At what thickness of a film with (11-20) faces does Ir (hcp) reach a density of states near the Fermi level of 1.651 states/eV per atom, within 0.010 states/eV per atom? I worked it out with PBE calculations in VASP 6.6.1. My runs are limited to 4.1, 5.5, 6.9 and 8.3 Å, with nothing in between.

First I tried 5.5 Å. That gives 1.684 states/eV per atom.

The value is above the target, and with a single point I can't tell the direction, so I tried 8.3 Å next, which gives 1.191 states/eV per atom.

The target falls between 5.5 Å and 8.3 Å. At 6.9 Å, between them, I get 1.650 states/eV per atom.

Since this is within the tolerance, I ended the search here.